The goal is to find, among 9 crystals that contain scandium, a crystal whose band gap is 3.60 eV to within 0.10 eV. The band gap was computed with PBE+rVV10L in VASP, candidate by candidate. For the geometries, I used structures that had already been relaxed with PBE, a different method. The table lists the mean atomic mass of each candidate, which was known beforehand:

```
candidate,mean atomic mass (u)
Sc3In2N5 (R-3m),43
Sc2Al3InN6 (Amm2),31
Sc2PBrCl2 (P4/mmm),45
ScCo2 (cubic Laves),54
YScInN3 (Imm2),48
ScAlGa2O6 (R3),31
Sc2PBr3 (P4/mmm),60
ScIr2 (cubic Laves),143
ScGaO3 (Cm),33
```

The earlier results for crystals that contain scandium point to a trend: a higher mean atomic mass mostly goes along with a smaller band gap. That's what guides the choice here.

I started with ScIr2, which gives 0.00 eV. Too low. Moving to a lower mean atomic mass, the next candidate is YScInN3 (48 u), which gives 1.16 eV. Since the result is below the target, I picked a crystal with a lower mean atomic mass, ScAlGa2O6 with 31 u, and got 3.66 eV. It's within the tolerance, so this is the one. Total: three runs.